Tuning the volume per atom of Ga6As5P (Cm) by biaxial strain in the (010) plane

Using VASP with PBEsol, we search for the biaxial strain in the (010) plane giving Ga6As5P (Cm) a volume per atom of 21.580 Å³, within 0.050 Å³. Only the settings -3, -2, -1 and 0 % are available for runs.

We start at 0 % and obtain 22.208 Å³.
So far the result is too high. Given that stretching a crystal usually gives it more volume, -1 % is the natural next step, and it gives 21.892 Å³.
The linear estimate from the last two runs is about -2.0 %. At -2 %, the nearest setting available, the result is 21.588 Å³.
That is close enough to the target of 21.580 Å³, and the search stops here.